### Tuning the mean nearest-neighbour distance of AlInAsP (Pmm2) by biaxial strain in the (001) plane

This search looks for the biaxial strain in the (001) plane that gives AlInAsP (Pmm2) a mean nearest-neighbour distance of 2.4266 Å, within 0.0010 Å. All runs use PBEsol in GPAW 26.7.0. The available settings are -3, -2, -1 and 0 %. No others can be run.

At 0 %, the first calculation gives 2.4510 Å.

The value so far is too high. It is known that stretching a crystal usually moves its atoms apart. So the next setting is -2 %. It gives 2.4350 Å.

A straight line through the last two runs reaches the target at about -3.0 %. The nearest available setting is -3 %. It gives 2.4271 Å.

This is close enough. The search is complete after three runs.